Which of 9 crystals that contain aluminium has a density of 4.20 g/cm³, within 0.20 g/cm³? We calculate the density one candidate at a time with r2SCAN in the unnamed code. For all candidates, the mean atomic mass is known in advance:

```
candidate       structure  mean atomic mass (u)
AlInP2              P-4m2                  50.9
Al2BiAs              P3m1                  84.5
LaHfAlPbO6          F-43m                  64.8
AlAgRhRu            F-43m                  84.7
AlNi                 R-3m                  42.8
AlGa2Cd3Bi3Te3         Cm                 126.1
Al4Sb3N                Cm                  60.9
Al3GaPt2            Pn-3m                  90.1
AlIn2AsP2            P3m1                  65.6
```

For crystals that contain aluminium, earlier results suggest that the density is mostly higher where the mean atomic mass is higher, and the search follows this trend.

Our first calculation, for Al2BiAs, yields 5.15 g/cm³. The result is above the target. Next is AlIn2AsP2, with a lower mean atomic mass of 65.6 u, giving 4.40 g/cm³. This is the crystal we were after, which completes the search.